## A worked search: matching a target electron affinity among sheets that contain molybdenum

Which of 8 sheets that contain molybdenum has an electron affinity of 2.92 eV, within 0.04 eV? We calculate the electron affinity with PBE0@PBE in GPAW, one candidate at a time. The geometry of each crystal comes from an earlier relaxation with rev-vdW-DF2, a separate method. From earlier calculations, we already know the band gap of each candidate. They are listed here.

```
candidate          form  band gap (eV)
WMoTe4     single layer          2.257
MoO3           2 layers          3.969
WMoS4      single layer          2.999
MoTe2      single layer          2.330
MoTeSe         2 layers          1.805
CdMoTeO6   single layer          5.327
WMoTe2Se2  single layer          2.397
MoS2           5 layers          2.192
```

Earlier results tell us something helpful about sheets that contain molybdenum: those with a larger band gap mostly have a larger electron affinity. We let this guide the search.

Our first calculation is for MoS2, with a result of 3.70 eV. To bring the value down toward the target, we try MoTeSe, with a smaller band gap of 1.805 eV. The result is 2.94 eV. We are now close enough to the target of 2.92 eV, and this crystal is the one we wanted.